The volume per atom of Ag (R-3m) should reach 16.16 Å³ within 0.05 Å³. The pressure is varied to find the point. Method: PBEsol, program: VASP. Calculations can be done for 0, 2, 4 and 8 GPa and for no other settings.

Starting point: 0 GPa. Result: 16.67 Å³.

Pressure lowers the volume per atom. The value so far is too high. So 4 GPa is tried next. It gives 16.16 Å³.

This is within the tolerance. The search ends here.